Finding a target maximum zone-centre phonon frequency without LO shift among crystals of space group Fmm2 that contain germanium

Here we search 9 crystals of space group Fmm2 that contain germanium for a maximum zone-centre phonon frequency without LO shift of 401 cm⁻¹, allowing 20 cm⁻¹. The calculations use MACE-MPA-0 in MACE 0.3.16 and treat one candidate at a time. The following table gives the mean nearest-neighbour distance for each candidate, as obtained in earlier calculations.

```
candidate,mean nearest-neighbour distance (Å)
Ta10SiGe5,2.6190
WSiGe,2.6207
W3SiGe5,2.6520
Ta10Si3Ge3,2.6030
W3Si4Ge2,2.6089
Y3GeN3O2,2.0547
Lu3GeN3O2,2.0077
W5Si7Ge3,2.6093
Ta3Si4Ge2,2.7044
```

Among crystals of space group Fmm2 that contain germanium, a larger mean nearest-neighbour distance has mostly gone together with a lower maximum zone-centre phonon frequency without LO shift in earlier results. This helps us decide which candidate to try next. For Lu3GeN3O2, the first crystal we calculate, the maximum zone-centre phonon frequency without LO shift is 890 cm⁻¹. Since the value is too high, the next candidate should have a larger mean nearest-neighbour distance. We take W3Si4Ge2, with 2.6089 Å, which gives 373 cm⁻¹. A linear estimate gives a mean nearest-neighbour distance of about 2.5763 Å. Among the remaining candidates, Ta10Si3Ge3 comes closest at 2.6030 Å. It gives 412 cm⁻¹. The value for Ta10Si3Ge3, 412 cm⁻¹, lies within the tolerance, and we stop after three runs.